**Matching a set density: survey of crystals of space group Cmme**

This memo sets out a search among 13 crystals of space group Cmme for a density of 4.6 g/cm³ within 0.4 g/cm³, calculating one candidate at a time with PBEsol in GPAW 26.7.0. For guidance, the mean atomic mass of each candidate, already known, is tabulated below.

```
candidate  mean atomic mass (u)
CaAgO2                       45
NaMnFeAs2                    57
InAuO                       109
AgW                         146
WMo                         140
AgMo                        102
Al2CuRu                      55
Mg3AsP                       36
YSc2InN4                     44
TaW                         182
FeMo                         76
KMnFeAs2                     60
Sc2GeTe4                     96
```

Earlier results for crystals of space group Cmme show that those with a higher mean atomic mass mostly have a higher density. This guides the choice of candidates.

The first calculation, for AgW, yields 15.0 g/cm³. Since the value is too high, the search moves to a lower mean atomic mass and takes YSc2InN4 (44 u), which yields 5.9 g/cm³. The value exceeds the target. We therefore moved to Mg3AsP, whose mean atomic mass is lower at 36 u, and obtained 2.7 g/cm³. Outcome: no match found. The guiding rule, taken together with the results so far, places the mean atomic mass of the required crystal between 36 u and 44 u. No untried candidate lies in that interval. Closest result recorded: YSc2InN4, with 5.9 g/cm³.